The goal is to find the thickness of a film with (11-20) faces at which the density of states near the Fermi level for TaWMo (P3m1) comes to 0.73 states/eV per atom, within 0.03 states/eV per atom. I ran PBE calculations in GPAW 26.7.0 at several settings. The calculations can only be done at 4.5, 6.8, 9.1 and 11.3 Å. Any answer has to come from that set.

I started at 6.8 Å and got 1.00 states/eV per atom. The value is above the target, but a single run doesn't show the direction. A second run at 4.5 Å gives 1.22 states/eV per atom. Wrong direction. Going to the other side, at 9.1 Å, gives 0.74 states/eV per atom. That sits within the tolerance of the target, so no further runs are needed. Total: three runs.